The goal: among 9 crystals that contain oxygen, find a minimum direct gap of 1.085 eV. Within 0.090 eV is fine. The minimum direct gap comes from PBEsol, run in the unnamed code, candidate by candidate.

Earlier calculations gave the formation energy for every candidate. The table lists them.

```
candidate   structure  formation energy (eV/atom)
Zr4SiO10         R-3m                       -3.10
Mg2ZnCdO4       P-4m2                       -1.93
K2TaNbO6       P4/mmm                       -2.67
HfSnPb2O6        Pmm2                       -2.01
BaSrZrHfO6   P4_2/mmc                       -3.38
CrAg2O4          Cmcm                       -1.06
Si3SnO8         P-4m2                       -2.40
Zr3HfO8          Pmmm                       -3.48
TaAlO4           P2/c                       -2.99
```

Earlier results on crystals that contain oxygen tell us something. Formation energies and minimum direct gaps mostly move in opposite directions there. A higher formation energy points to a smaller minimum direct gap. That guides the search.

For Si3SnO8, the minimum direct gap is 3.596 eV. That's our starting point. The value is too high, so we move to a higher formation energy. We take CrAg2O4 (-1.06 eV/atom) and get 1.033 eV. That does it. The value for CrAg2O4 is 1.033 eV, within range of 1.085 eV.